The goal is a density of states near the Fermi level of 1.10 states/eV per atom, with a tolerance of 0.02 states/eV per atom, among 9 crystals of space group P3m1 that contain tungsten. We work through them one by one with rVV10 calculations in Quantum ESPRESSO 7.5. For each candidate the mean atomic mass is already available, as listed below.

| candidate | mean atomic mass (u) |
|---|---|
| TiWC | 81.24 |
| WMoN2 | 76.95 |
| TiWN | 81.90 |
| Ti2TaW3 | 138.03 |
| WSnSe4 | 103.07 |
| W3Te2Se4 | 124.73 |
| WSnTe4 | 135.49 |
| WSnS4 | 71.80 |
| TaWMoS6 | 72.57 |

Among crystals of space group P3m1 that contain tungsten, a higher mean atomic mass has mostly gone with a higher density of states near the Fermi level in earlier results, so we can use the mean atomic mass as a guide.

We start with WSnTe4, and its density of states near the Fermi level comes out at 0.68 states/eV per atom. Too low. We go to a higher mean atomic mass and take Ti2TaW3, whose mean atomic mass is 138.03 u. That gives 1.11 states/eV per atom. Since the result is within the tolerance of the target value, this is the crystal we wanted.